For Al5Ir (R-3c), we search for the biaxial strain in the (0001) plane that gives a volume per atom of 15.10 Å³, within 0.02 Å³. Each run uses RPBE in SIESTA. The workflow accepts only -1.6, -0.8, 0, +0.8 and +1.6 % as settings, so the answer has to come from this list.

Our first run uses +1.6 % and returns 15.54 Å³.

With the value too high, we turn to 0 %, because stretching a crystal usually gives it more volume. This run gives 15.34 Å³.

A straight line through the last two runs reaches the target at about -1.92 %. The nearest available setting is -1.6 %, which gives 15.09 Å³.

That is within the tolerance, so no further runs are needed.